**Tuning the density of SiGe (zinc blende) by biaxial strain in the (001) plane**

At which biaxial strain in the (001) plane does SiGe (zinc blende) reach a density of 3.824 g/cm³, within 0.004 g/cm³? We answer this with MACE-MPA-0 calculations in MACE 0.3.16. Runs can only be done at -1, -0.5, 0, +0.5 and +1 %.

A first run at -0.5 % returns 3.873 g/cm³. So far the result is too high. Given that stretching a crystal usually lowers its density, 0 % is the natural next step, and it gives 3.853 g/cm³.

The linear estimate from the last two runs is about +0.73 %. At +0.5 %, the nearest setting available, the result is 3.833 g/cm³. The step went the right way but not far enough, so we go on to +1 %. It gives 3.813 g/cm³. No setting reaches the target. +0.5 % and +1 % are neighbours, and 3.824 g/cm³ lies between their results, yet neither falls within the tolerance. The closest is +0.5 %, with 3.833 g/cm³, and a straight line between the two results meets the target at about +0.73 %.